The heat capacity at 300 K of TiRe (CsCl type) as a function of share of Re replaced by Fe

The question here concerns TiRe (CsCl type): for what share of Re replaced by Fe is its heat capacity at 300 K equal to 23.49 J/(K·mol of atoms), within 0.04 J/(K·mol of atoms)? I address it with PBEsol, as implemented in VASP. Calculations are available only at the following settings: 0, 25, 50, 75 and 100 %.

The run at 50 %, with which I began, gives 23.37 J/(K·mol of atoms). That is too low, but from one point alone I cannot tell which direction raises it. I therefore tried 100 % and obtained 22.75 J/(K·mol of atoms). That step moved the value away from the target. The next run was therefore on the other side, at 0 %, and gives 23.62 J/(K·mol of atoms). On a linear estimate from the last two runs, the target lies at about 15 %. The next run was therefore at 25 %, which is as close as the settings allow, and it gives 23.50 J/(K·mol of atoms). This lies within the tolerance of the target, so I end the search here, after four runs.

I summarise the runs of this section in the table below, keeping the order in which they were done.

| share replaced (%) | isobaric heat capacity at 300 K (J/(K·mol of atoms)) |
|---|---|
| 50 | 23.37 |
| 100 | 22.75 |
| 0 | 23.62 |
| 25 | 23.50 |